Goal: find the pressure that gives BaSi2 (P-3m1) a mean nearest-neighbour distance of 2.6809 Å, to within 0.0030 Å. Each run is a PBEsol calculation in VASP 6.6.1. The available settings are 0, 1, 2 and 4 GPa. No other settings can be run.

We start at 4 GPa. The result is 2.6490 Å. Because pressure usually brings the atoms closer together, a result that is too low calls for a move toward 2 GPa. That run gives 2.6734 Å. From the last two runs, a straight line hits the target at roughly 1.4 GPa. At 1 GPa, the closest setting, the result is 2.6870 Å. The search ends without a match. The target of 2.6809 Å falls between the results for 1 GPa and 2 GPa, but both miss the tolerance. 1 GPa comes closest, at 2.6870 Å. Linear interpolation gives about 1.4 GPa for the target.